### The band gap of crystals of space group Cm that contain nitrogen and how to select by it

The task is to pick from 12 crystals of space group Cm that contain nitrogen the one whose band gap comes within 0.10 eV of 3.48 eV. Calculations with PBE0@PBE in GPAW are run for one candidate at a time. The calculations were done on structures relaxed beforehand with a separate method, PBEsol. For each candidate we already know the mean atomic mass, as shown in the following table.

```
candidate	mean atomic mass (u)
Y2Al3GaN6	34
Y3AlGa2N6	43
MgAl4GeN6	24
Ga2AsN	57
GaAlN2	31
ZrHfW2N4O4	63
Y3Ga3In2N8	51
Y3Al3In2N8	43
KNO2	21
Al3Ga2BN6	26
Al2GaIn3N6	46
GaPN2O	29
```

For crystals of space group Cm that contain nitrogen, earlier results indicate that mean atomic mass and band gap mostly run against each other. A higher mean atomic mass tends to mean a smaller value of band gap, and we let this steer the search. First we calculate GaAlN2 and obtain a band gap of 4.98 eV. This is too high, so we turn to a crystal with a higher mean atomic mass: Al2GaIn3N6, whose mean atomic mass is 46 u. It gives 2.35 eV. We are below the target and therefore move to a lower mean atomic mass. For Y2Al3GaN6, at 34 u, we find 4.08 eV. Since the result is too high, we choose Y3AlGa2N6, whose mean atomic mass of 43 u is higher. The calculation gives 3.46 eV. We have therefore found the crystal we were looking for, after four runs in total.